### Adjustment of biaxial strain in the (001) plane to obtain a given density in SiGe5N8 (I-4)

Calculations with PBEsol in VASP are used to identify the biaxial strain in the (001) plane that brings the density of SiGe5N8 (I-4) to 5.543 g/cm³, within 0.010 g/cm³. The set of permitted settings comprises -2.4, -1.2, 0, +1.2 and +2.4 % and nothing beyond these.

An initial calculation at 0 % yields 5.434 g/cm³. It is known that stretching a crystal usually lowers its density. As the value at this stage is too low, the search proceeds to -2.4 %, which gives 5.549 g/cm³. With this result the target of 5.543 g/cm³ is met within the tolerance, and the search is complete.